Using GLLB-SC in GPAW 26.7.0, the strain along [0001] under uniaxial stress is varied until the minimum direct gap of BaTiO3 (R3m) lies within 0.02 eV of 4.41 eV. Before these calculations, all structures were relaxed with PBEsol. Runs are possible at -1.6, -0.8, 0, +0.8 and +1.6 % only, so the answer has to be one of these settings.

With the setting at 0 %, the first result is 4.60 eV. This is too high, and one run does not show which way to go, so a second run is made at −1.6 %. It gives 4.41 eV. That result lies close enough to 4.41 eV, so no further run is needed.